The aim here is to find the share of Ta replaced by Nb at which the lattice parameter c of Ta5VN6 (P-6) reaches 5.704 Å, to within 0.001 Å. This was done with calculations using PBEsol in Quantum ESPRESSO 7.5. In practice, runs were possible at the following settings and no others: 0, 20, 60, 80 and 100 %.

Starting at 20 % gives a value of 5.699 Å. The value is below the target, but with only one result the direction is unclear, so I tried 60 % next, which gives 5.698 Å. Going the other way, to 0 %, gives 5.704 Å. This is close enough to 5.704 Å to meet the tolerance, and so the search ended.